Matching a target density among crystals that contain rhodium

The aim is to find, among 12 crystals that contain rhodium, a crystal with a density of 4.718 g/cm³ within 0.200 g/cm³. Candidates are calculated one after another with PBE in VASP. For every candidate, the mean atomic mass is known in advance and given below.

| candidate | mean atomic mass (u) |
|---|---|
| Al3CoPtRh (P4mm) | 73.0 |
| Co3RhSi4 (R3) | 49.0 |
| Ca2VRhO6 (P4/mmm) | 33.0 |
| Ti4Al7Rh (Pmmm) | 40.3 |
| RhIr5 (Pmm2) | 177.3 |
| Ti2Al2RhRu3 (P4/mmm) | 69.5 |
| LiRhO2 (R-3m) | 35.5 |
| Al5Cu2Ag2Rh (Cm) | 58.1 |
| CuRh (Pmmn) | 83.2 |
| AlRh (WC type) | 64.9 |
| Zr2Rh2BiSb (R3m) | 119.8 |
| ScCoRh (Imma) | 68.9 |

Among crystals that contain rhodium, a higher mean atomic mass mostly goes with a higher density, according to earlier results. The search uses this to choose the next candidate.

The first candidate is CuRh, and its density comes out as 10.429 g/cm³. Since the value is too high, we turn to LiRhO2, with a lower mean atomic mass of 35.5 u. The result is 6.081 g/cm³. This is too high, so a crystal with a lower mean atomic mass is tried next: Ca2VRhO6, whose mean atomic mass is 33.0 u. It gives 4.750 g/cm³. That matches the target of 4.718 g/cm³, so this is the crystal that was sought.